**Which share of As replaced by P gives Ga3SbAs2 (Imm2) the wanted lattice parameter a**

For Ga3SbAs2 (Imm2), the share of As replaced by P that gives a lattice parameter a of 4.08 Å, within 0.01 Å, is sought here with PBEsol+D3 in SIESTA. The accessible settings are limited to 0, 25, 50, 75 and 100 %, and no intermediate values can be run.

A first run at 75 % yields 4.03 Å. A second run at 25 % is needed, as the value is too low and one point does not show the direction. It gives 4.09 Å. That result lies within the tolerance, so the search stops here after two runs.